Using PBE in VASP, we search for the biaxial strain in the (001) plane that brings the mean nearest-neighbour distance of Ba2TiMoO6 (P4/mmm) to 2.171 Å, accepting any result within 0.001 Å. Only the settings -1.5, -1, -0.5 and 0 % are available for runs.

The search begins at 0 %, with a result of 2.176 Å. Our current value was too high. Physics helps here: stretching a crystal usually moves its atoms apart. That fixes the side of the next setting, -1 %, and the run there gave 2.165 Å. Drawing a straight line through the last two results puts the target at roughly -0.45 %. The next run was therefore at -0.5 %, the nearest available setting, and gives 2.171 Å. This result is inside the tolerance, so the search is complete.

All runs mentioned above appear in the table below, in the same order in which they were made.

\begin{tabular}{lr}
\hline
strain (\%) & mean nearest-neighbour distance (Å) \\
\hline
0 & 2.176 \\
-1 & 2.165 \\
-0.5 & 2.171 \\
\hline
\end{tabular}